For SiGe4Sn (P3m1), the volume per atom depends on the biaxial strain in the (11-20) plane. The aim is a volume per atom of 24.51 Å³, within 0.03 Å³. We calculate it with GFN1-xTB in tblite. Runs are possible at -2.25, -1.5, -0.75 and 0 %, and at no other setting.

The search starts at 0 %, which gives 25.12 Å³. The current value is too high. We recall that stretching a crystal usually gives it more volume. This points to −1.5 % as the next setting, and the calculation gives 24.70 Å³. A straight line through the last two runs reaches the target at about −2.18 %. The nearest available setting is −2.25 %. It gives 24.52 Å³. The result is close enough to 24.51 Å³. The search is complete after three runs.